### Finding the strain along [110] under uniaxial stress that gives AlInP2 (P-4m2) a chosen mean nearest-neighbour distance

At what strain along [110] under uniaxial stress does the mean nearest-neighbour distance of AlInP2 (P-4m2) reach 2.4179 Å, within 0.0004 Å? Calculations with PBEsol in Quantum ESPRESSO answer this. Calculations can be done for -1.6, -0.8, 0, +0.8 and +1.6 % and for no other setting.

At +0.8 %, the result is 2.4222 Å. Current value: too high. Because stretching a crystal usually moves its atoms apart, we move to -0.8 %. Result: 2.4181 Å. Close enough to the target of 2.4179 Å. The search ends after two runs.